The question is at which pressure the c-axis phonon-limited hole mobility at 300 K of SiC (wurtzite) reaches 119.9 cm²/(V s), within 1.0 cm²/(V s). We answer it with PBEsol calculations in Quantum ESPRESSO. The mobility also draws on other calculations: HSE06 bands from VASP, and GGA electron–phonon couplings from Quantum ESPRESSO. Keep in mind that calculations are possible at 0, 5, 10 and 20 GPa and at no other settings.

We begin with 10 GPa, which yields 107.8 cm²/(V s). Too low. To learn the direction, we make a second run at 20 GPa, which yields 95.0 cm²/(V s). A straight line through the last two runs reaches the target at about 0.5 GPa. The nearest available setting is 0 GPa, which gives 119.6 cm²/(V s). With 119.6 cm²/(V s) at 0 GPa, the target of 119.9 cm²/(V s) is reached. In total, three runs were needed.